Among 11 crystals of four elements, the task is to find one with a mean nearest-neighbour distance of 2.4393 Å, within 0.0300 Å. The mean nearest-neighbour distance is calculated with PBEsol in GPAW 26.7.0, one candidate at a time.

For each candidate, the mean atomic mass is already known and is given in the following table.

```
candidate,structure,mean atomic mass (u)
LuYOs4Si4,Cmmm,114
Al2GaIn2As5,C2,73
GaInHgTe4,Ama2,128
Li2GePbS4,I-4,53
RbKGa2H8,Cmmm,23
Si3GeC2N8,Pm,21
BaTi2SnO6,Imm2,45
TiSn3Te4S4,C2/m,87
ZrCo6SiGe5,P6mm,64
TiWMoSi6,Fmm2,55
Zn2AlCuTe4,I-4,91
```

For crystals of four elements, earlier results indicate that the mean nearest-neighbour distance is mostly larger where the mean atomic mass is higher. The choice of candidates follows this trend.

Starting with GaInHgTe4, the calculated mean nearest-neighbour distance is 2.6987 Å. The result is above the target. We therefore move to a crystal with a lower mean atomic mass, namely LuYOs4Si4 (114 u), which gives 2.5303 Å. That is too high. A candidate with a lower mean atomic mass is needed, so Zn2AlCuTe4 (91 u) comes next and gives 2.5773 Å. Contrary to the rule of thumb, Zn2AlCuTe4 moved the result further from the target. This shows that the mean atomic mass is not all that matters. We continue. Since the value is too high, the next choice is Al2GaIn2As5, with a lower mean atomic mass of 73 u. The result is 2.4937 Å. From the last two results, a straight line reaches the target at a mean atomic mass of roughly 61 u. The remaining candidate closest to this is ZrCo6SiGe5, at 64 u, and it gives 2.4193 Å. This crystal meets the requirement, and the search ends here.